To find the pressure that brings the mean nearest-neighbour distance of GaInN2 (R-3m) to 2.1619 Å (within 0.0030 Å), I ran a series of PBEsol calculations with VASP. For this one, runs can be done at 0, 4, 8 and 16 GPa and nowhere in between.

At 0 GPa the result is 2.1893 Å. The value so far is too high. Since pressure usually brings the atoms closer together, the next setting to try is 8 GPa, and that gives 2.1623 Å. That is within the tolerance, so the search stops here.